## Finding the biaxial strain in the (100) plane at which HfTi2NbO8 (Cm) reached the volume per atom we wanted

We wanted to find the biaxial strain in the (100) plane at which HfTi2NbO8 (Cm) had a volume per atom of 12.818 Å³, give or take 0.020 Å³. For that we ran PBEsol in the unnamed plane-wave code. Only the settings -1.6, -0.8, 0, +0.8 and +1.6 % are admissible for the calculations.

We opened with a run at 0 %. It returned 12.885 Å³. Since stretching a crystal usually gives it more volume, and our value was too high, we went to −1.6 % next. It came out at 12.728 Å³. Joining the last two results with a straight line pointed to about −0.68 % for the target. The run at −0.8 %, the nearest available setting, gave 12.805 Å³. That fell inside the tolerance, and we were done after three runs.